## Progress report: searching crystals of space group Cm that contain arsenic for a given formation energy

The question is which of 15 crystals of space group Cm that contain arsenic has a formation energy of -0.3314 eV/atom, within 0.0200 eV/atom. I answer it by calculating the candidates one after another with r2SCAN in GPAW. Before choosing, I collected the volume per atom of each candidate from earlier calculations, as shown in the following table.

```
candidate       volume per atom (Å³)
AlInAuAs3                      25.13
AlGa2In2SbAs4                  26.12
AlGaIn4As6                     26.43
Al5AsP4                        21.04
NbMoAs4                        17.61
Al2InSb2As                     28.71
Al2InAsP2                      22.89
Ga3In3Sb5As                    30.64
TaNbMo2As8                     17.57
Ga5Sb4As                       27.46
Al2GaCd3As3Se3                 25.42
TaNbAsP                        16.67
MoAsP                          15.84
Tl3AsSe2S                      29.18
GaIn5Sb3As3                    30.52
```

I used a trend from earlier results for crystals of space group Cm that contain arsenic. Those with a larger volume per atom mostly also have a higher formation energy.

Starting with TaNbAsP, I get -0.8904 eV/atom for the formation energy.

The value is too low. So the next pick is Ga3In3Sb5As, whose volume per atom is larger, at 30.64 Å³. It gives -0.2519 eV/atom.

From a linear estimate over the last two runs, the volume per atom should be about 28.90 Å³. The closest remaining candidate is Al2InSb2As at 28.71 Å³, which gives -0.3409 eV/atom.

With this result, I have found the crystal I was looking for, after three runs.